# TaNb2Al7Ni2 (Cm): strain along [010] under uniaxial stress required for a target transverse strain

The question is at which strain along [010] under uniaxial stress the transverse strain of TaNb2Al7Ni2 (Cm) reaches -0.7 %, within 0.1 %. Calculations with PBEsol in GPAW 26.7.0 answer it. Runs could be performed at -3, -1.5, +1.5 and +3 % and at no other settings.

At +1.5 %, the first run yields -0.3 %.

The result is too high, and because a crystal that is stretched in one direction usually shrinks across it, the search moves to +3 %, where the value is -0.7 %. This falls within the tolerance, which concludes the search.